The aim is to find the biaxial strain in the (111) plane at which Cs2NaMoF6 (Fm-3m) has a mean nearest-neighbour distance of 2.3638 Å, within 0.0010 Å. The runs use PET-OMat-S in UPET 0.3.1. Runs can be made at -2.4, -1.2, 0, +1.2 and +2.4 % only.

The first run is made at 0 %. The result is 2.3583 Å.

So far the value was too low. The search moved to +2.4 % because stretching a crystal usually moves its atoms apart. This run gave 2.3642 Å.

This is within the tolerance, and the search ended.